**The electron affinity of films that contain gallium and the search for a target value**

Here, 10 films that contain gallium are candidates. One of them should have an electron affinity of 3.910 eV, within 0.020 eV. The candidates are calculated one by one with HSE03, using VASP. Before these calculations, the structures had been relaxed with PBE.

The band gap of each candidate is known from earlier calculations. The values are listed below.

| candidate | crystal structure | film | band gap (eV) |
|---|---|---|---|
| Sc2Al3GaN6(100) | C2/m | 13.6 Å | 1.53 |
| Ga2SbP(100) | Pmn2_1 | 8.3 Å | 1.72 |
| GaAlN2(10-10) | R-3m | 5.1 Å | 0.25 |
| GaSb(110) | zinc blende | 8.8 Å | 0.98 |
| Ga4As3P(11-20) | R3m | 10.1 Å | 1.33 |
| GaInSb2(11-20) | P3m1 | 6.8 Å | 0.94 |
| GaIn2SbAs2(010) | Imm2 | 6.5 Å | 0.70 |
| GaInAs2(11-20) | P3m1 | 8.4 Å | 1.59 |
| Ga3Sb2As(100) | Imm2 | 8.6 Å | 1.19 |
| AlGa2SbP2(11-20) | P3m1 | 8.1 Å | 1.41 |

The choice is guided by earlier results for films that contain gallium. In these, a larger band gap mostly went with a smaller electron affinity.

The first candidate is GaIn2SbAs2(010). Its electron affinity comes out as 4.063 eV.

This is too high. So a crystal with a larger band gap is taken next: GaInSb2(11-20), with 0.94 eV. It gives 4.254 eV.

The rule of thumb fails for GaInSb2(11-20). Its result lies further from the target. The band gap alone is not enough. The search proceeds. Since the result is too high, the next candidate has a larger band gap. This is Ga4As3P(11-20), with 1.33 eV. Its result: 4.005 eV.

A straight line through the last two results puts the target at a band gap of about 1.48 eV. Of the crystals left, Sc2Al3GaN6(100) comes nearest, with 1.53 eV. It gives 2.719 eV.

The last two results are joined by a straight line. It meets the target near a band gap of 1.34 eV. So AlGa2SbP2(11-20) is taken, at 1.41 eV, and gives 3.914 eV.

This crystal meets the requirement. The search is finished after five runs.